### Which of the crystals that contain barium has the wanted elastic constant C44

Among 11 crystals that contain barium, find one with an elastic constant C44 of 13 GPa to within 3 GPa. Each candidate needs its own PBE calculation in the unnamed code.

Below is the formation energy for each candidate. These values come from earlier calculations.

| candidate | formation energy (eV/atom) |
|---|---|
| Ba2NbBiO6 (P4/mmm) | −2.325 |
| BaEu3O4 (Pm-3m) | −2.648 |
| BaCaSi4 (P-3m1) | −0.359 |
| Ba2AuPtAs2 (P-6m2) | −0.972 |
| Ba2TaAlO6 (P4/mmm) | −2.945 |
| BaRuO3 (cubic perovskite) | −1.741 |
| KBa4Bi3O (I4/mcm) | −1.266 |
| BaAl4Si3 (P4/mmm) | −0.112 |
| Ba2SrZr3O9 (P4/mmm) | −3.270 |
| Ba3Zr2O7 (I4/mmm) | −3.174 |
| Ba2MoGeO6 (P4/mmm) | −2.223 |

Among crystals that contain barium, a higher formation energy mostly goes with a lower elastic constant C44. We use this to choose the next candidate.

The first candidate is Ba2SrZr3O9. Its elastic constant C44 comes out at 78 GPa. A higher formation energy should bring the value down. So we try KBa4Bi3O, at −1.266 eV/atom. The result is 17 GPa. A straight line through the last two results puts the target at a formation energy of about −1.135 eV/atom. Of the candidates left, Ba2AuPtAs2 comes nearest, at −0.972 eV/atom, and it gave 24 GPa. Ba2AuPtAs2 does not follow the rule of thumb. Its result is further from the target. Other things besides the formation energy matter, so we press on. A higher formation energy should bring the value down. So we try BaCaSi4, at −0.359 eV/atom. The result is 42 GPa. The result for BaCaSi4 moved away from the target, against the rule of thumb. So the formation energy is not all that counts. We carry on. A higher formation energy should bring the value down. So we try BaAl4Si3, at −0.112 eV/atom. The result is 12 GPa. So this crystal is the one sought. We stop here.